From a set of 14 films with (101) faces, a crystal with a work function of 4.82 eV, within 0.04 eV, is to be found by successive PBE calculations with CP2K 2026.2.

The following table lists the candidates together with their mean nearest-neighbour distance, taken from earlier calculations.

```
candidate      crystal structure                    film  mean nearest-neighbour distance (Å)
Al4CuRu(101)                   –  8 Å, Ru at the surface                                2.429
CoPtSi4(101)              P4/mmm                   6.4 Å                                2.328
W3Si4Ge2(101)                  –  9 Å, Ge at the surface                                2.585
W3Si4As2(101)                  –  9 Å, As at the surface                                2.582
Ni2CuAg(101)                   –  8 Å, Ag at the surface                                2.441
CoRhMo2(101)                   –  8 Å, Rh at the surface                                2.574
AlNi2Cu(101)                   –  8 Å, Al at the surface                                2.441
WGe2(101)                 I4/mmm                   9.3 Å                                2.664
CuO(101)                       –   8 Å, O at the surface                                1.888
Pt2Si(101)                I4/mmm                   9.8 Å                                2.425
CoIrMo2(101)                   –  8 Å, Ir at the surface                                2.580
WSi2(101)                      –  9 Å, Si at the surface                                2.562
TiAl(101)                 P4/mmm                  13.9 Å                                2.785
LiHf3Ge2(101)                  –  8 Å, Li at the surface                                2.714
```

Among films with (101) faces, a smaller work function has mostly been found together with a larger mean nearest-neighbour distance in earlier work. The selection is guided accordingly.

The first candidate, Pt2Si(101), yields a work function of 5.09 eV. The result lies above the target, and the next candidate is therefore WSi2(101), whose mean nearest-neighbour distance is larger at 2.562 Å. A value of 5.06 eV is obtained. As the result is too high, WGe2(101) is calculated next, its mean nearest-neighbour distance of 2.664 Å being larger. It yields 4.70 eV. Taking a straight line through the preceding two results, a mean nearest-neighbour distance near 2.630 Å is predicted. Among the remaining crystals, W3Si4Ge2(101) (2.585 Å) is nearest and yields 4.80 eV. With this value, the target of 4.82 eV is reached, and this crystal was taken as the answer after four runs.